Which of 12 films with (0001) faces has a surface energy of 2.179 J/m², within 0.070 J/m², is determined by calculating the surface energy for one candidate at a time with PET-OMAD-S in UPET. For each candidate, the mean nearest-neighbour distance has been obtained in earlier calculations. The values are as follows.

```json
[
  {"candidate": "Ge3N4(0001)", "crystal structure": "P6_3/m", "film": "4.7 Å", "mean nearest-neighbour distance (Å)": 1.784},
  {"candidate": "Ag(0001)", "crystal structure": "P6_3/mmc", "film": "11.7 Å", "mean nearest-neighbour distance (Å)": 2.855},
  {"candidate": "Pb(0001)", "crystal structure": "hcp", "film": "14.6 Å", "mean nearest-neighbour distance (Å)": 3.411},
  {"candidate": "TaSiGe(0001)", "crystal structure": "P3_212", "film": "11.1 Å", "mean nearest-neighbour distance (Å)": 2.594},
  {"candidate": "Sb(0001)", "crystal structure": "R-3m", "film": "14.7 Å", "mean nearest-neighbour distance (Å)": 2.912},
  {"candidate": "Zn3Cu(0001)", "crystal structure": "P6_3/mmc", "film": "6.4 Å", "mean nearest-neighbour distance (Å)": 2.616},
  {"candidate": "In3Ni2(0001)", "crystal structure": "P-3m1", "film": "5.4 Å", "mean nearest-neighbour distance (Å)": 2.626},
  {"candidate": "RbMo3Te3(0001)", "crystal structure": "P6_3/m", "film": "11.4 Å", "mean nearest-neighbour distance (Å)": 2.825},
  {"candidate": "Ge(0001)", "crystal structure": "P6_3/mmc", "film": "12.4 Å", "mean nearest-neighbour distance (Å)": 2.877},
  {"candidate": "Rh3W(0001)", "crystal structure": "P6_3/mmc", "film": "8.8 Å", "mean nearest-neighbour distance (Å)": 2.557},
  {"candidate": "ZnSnO3(0001)", "crystal structure": "R-3", "film": "18.7 Å", "mean nearest-neighbour distance (Å)": 2.002},
  {"candidate": "Ti3Ag(0001)", "crystal structure": "P6_3/mmc", "film": "9.6 Å", "mean nearest-neighbour distance (Å)": 2.797}
]
```

Earlier results for films with (0001) faces show that those with a larger mean nearest-neighbour distance mostly have a lower surface energy. For films with (0001) faces, this is used to guide the choice. A value of 1.044 J/m² is calculated for the first candidate, Zn3Cu(0001). A smaller mean nearest-neighbour distance is sought because the last value is too low. The candidate ZnSnO3(0001) (2.002 Å) is taken and gives 0.456 J/m². The value obtained for ZnSnO3(0001) moved in the wrong direction, so the mean nearest-neighbour distance alone does not decide the outcome. Further candidates are calculated. As the last value lies below the target, Ge3N4(0001), with a smaller mean nearest-neighbour distance of 1.784 Å, follows. It yields 2.168 J/m². This crystal is therefore the one sought, and the search ends after three runs.